Selecting one of the crystals of space group P3m1 that contain phosphorus by its lattice thermal conductivity at 300 K

The question here is which of 8 crystals of space group P3m1 that contain phosphorus has a lattice thermal conductivity at 300 K of 43.2 W/(m K), to within 1.0 W/(m K). I calculated the lattice thermal conductivity at 300 K of the candidates one after another with PET-OMAD-S, using UPET 0.3.1.

Table 1 lists the transverse speed of sound of each candidate, taken from earlier calculations.

```
candidate    transverse speed of sound (km/s)
In6Sb2AsP3                              2.066
Al2Ga4Sb3P3                             2.572
GaAlP2                                  3.621
In6SbAs4P                               1.857
Al6SbAs4P                               2.993
Ga6Sb2AsP3                              2.646
AlGa3P4                                 3.427
InBSbP                                  2.808
```

I chose candidates using a trend seen in earlier results for crystals of space group P3m1 that contain phosphorus: those with a higher transverse speed of sound mostly also have a higher lattice thermal conductivity at 300 K.

I started the search with Al2Ga4Sb3P3, whose lattice thermal conductivity at 300 K came out as 11.8 W/(m K). This is too low, so I turned to a crystal with a higher transverse speed of sound: GaAlP2, whose transverse speed of sound is 3.621 km/s. It gave 42.9 W/(m K). The crystal thus meets the criterion, and the search was complete after two runs.